At what biaxial strain in the (110) plane does Ir (fcc) arrive at a density of 23.181 g/cm³, give or take 0.090 g/cm³? The search below answers this with r2SCAN calculations in VASP. Because runs can only be performed at -3, -1.5, 0, +1.5 and +3 %, the question comes down to choosing among these settings.

The first run, at 0 %, gives 22.333 g/cm³.

It is known that stretching a crystal usually lowers its density. Since the value found so far is too low, the search shifts accordingly to -3 %, where the result is 23.243 g/cm³. This result is close enough to the target of 23.181 g/cm³, and the search stops.